**Finding the strain along [100] under uniaxial stress that gives Ga2TeS2 (I4_1md) a chosen transverse strain**

At which strain along [100] under uniaxial stress does the transverse strain of Ga2TeS2 (I4_1md) reach 0.291 %, within 0.070 %? This section answers the question with PET-OMAD-S calculations in UPET. The runs can only be made at the following settings: -3, -1.5, +1.5 and +3 %.

The search begins with a run at -3 %, which gives 0.872 %. At this point the value is too high. It is known that a crystal that is stretched in one direction usually shrinks across it, so the search moves to +1.5 %. The result there is -0.213 %. A linear estimate from the last two runs puts the target near -0.6 %. The nearest setting we can use is -1.5 %. It gives 0.244 %. With this result close enough to 0.291 %, the search ends after three runs.